**Finding the pressure at which ZrRu (CsCl type) reaches a target lattice parameter a**

The question is which pressure gives ZrRu (CsCl type) a lattice parameter a of 3.1740 Å, with a tolerance of 0.0030 Å. PBEsol calculations in VASP 6.6.1 settle it. Runs are restricted to 0, 3, 6 and 12 GPa, and the search is confined to these settings.

A first run at 0 GPa yields 3.2322 Å. It is known that pressure usually shortens the lattice parameters. Because the current value is too high, the next run used 6 GPa and obtained 3.2019 Å.

Drawing a straight line through the last two results puts the target near 11.5 GPa. The run at 12 GPa, the nearest setting, gives 3.1746 Å. Since the result is within the tolerance, the search ends.